At which biaxial strain in the (001) plane does the effective hole mass of ZrHfSiGeO8 (I-4m2) reach 2.438 mₑ? A deviation of 0.010 mₑ is allowed. The runs use PBE in CP2K. The settings at which a calculation may be performed are restricted to 0, +1.2, +2.4 and +3.6 %.

At 0 %, the first run yields 2.628 mₑ. An end setting was tried first, and the value was too high. The remaining settings all lie on one side of it. Next comes +2.4 %, which gives 2.401 mₑ. The results at 0 % and +2.4 % bracket the target. A run at +1.2 % lies in between. It gives 2.444 mₑ. The target is met within the tolerance. That ends the search after three runs.